Crystals of space group R32 that contain oxygen: which one has the wanted volume per atom

Among 15 crystals of space group R32 that contain oxygen, one with a volume per atom of 11.9 Å³ is sought, within 0.1 Å³. The candidates are calculated one by one with SevenNet-0 in SevenNet 0.13.0. The mean atomic mass is already known for each candidate. It is listed below.

```
candidate,mean atomic mass (u)
KNb2CuO6,38.45
BaAl2SnO6,40.60
Sc3GaO6,30.06
CaAl2SnO6,30.87
LaLuSc2O6,49.98
ZnSiO3,28.29
MgSnO3,38.20
LaFe3B4O12,27.08
Na3LiTa4O12,49.58
LaLuAl2O6,46.38
ZnSnO3,46.42
LaYSc2O6,41.37
GaInO3,46.51
SrAl2SnO6,35.63
Au3Pb2Sb3O8,93.66
```

Earlier results for crystals of space group R32 that contain oxygen show a trend. Those with a higher mean atomic mass mostly have a larger volume per atom. This trend guides the choice of candidates.

Candidate one is Sc3GaO6. Its calculated volume per atom is 11.5 Å³.

The last result is too low. A higher mean atomic mass should help, so SrAl2SnO6 (35.63 u) is calculated. It gives 10.7 Å³.

This goes against the rule of thumb. SrAl2SnO6 moved the result away from the target. Factors other than the mean atomic mass play a part. We are below the target and therefore move to a higher mean atomic mass. For GaInO3, at 46.51 u, we find 11.6 Å³.

From a straight line through the last two results, the mean atomic mass should be about 50.14 u. LaLuSc2O6, with 49.98 u, is the nearest one left. It gives 13.1 Å³.

The result is above the target. The next candidate should have a lower mean atomic mass. That is Na3LiTa4O12, at 49.58 u, which gives 11.9 Å³.

The result is within the tolerance of the target. This crystal is the answer, found after five runs.